The search covers 11 crystals of space group P-4m2. The target is a volume per atom of 25.71 Å³ with a tolerance of 0.80 Å³, and each candidate is calculated singly with MACE-MPA-0+D3(BJ) in MACE 0.3.16.

The candidates and their known mean atomic masses are listed below.

| candidate | mean atomic mass (u) |
|---|---|
| ZrSiO4 | 30.55 |
| ZnHgO2 | 74.49 |
| Cs2Sn2Br3Cl3 | 84.93 |
| LaNbO4 | 49.30 |
| Bi2SBr2O | 104.30 |
| YNbO4 | 40.97 |
| ScNbO4 | 33.64 |
| GaInSb2 | 107.02 |
| AlGa2As3 | 65.20 |
| LuNbO4 | 55.31 |
| GaIn3As2P2 | 78.25 |

The choice among candidates rests on a trend seen earlier for crystals of space group P-4m2. There, a larger volume per atom mostly accompanies a higher mean atomic mass.

1. The search starts with Cs2Sn2Br3Cl3, which gives 36.62 Å³.
2. The result is above the target. Moving to a lower mean atomic mass leads to LuNbO4, whose mean atomic mass is 55.31 u. The calculation gives 11.06 Å³.
3. Drawing a straight line through the two latest results gives a mean atomic mass of roughly 72.29 u. Among those left, ZnHgO2 lies nearest, at 74.49 u. It yields 14.82 Å³.
4. The result is below the target. Moving to a higher mean atomic mass leads to GaIn3As2P2, whose mean atomic mass is 78.25 u. The calculation gives 25.73 Å³.

This crystal meets the target of 25.71 Å³ within the tolerance. Four runs were needed in total.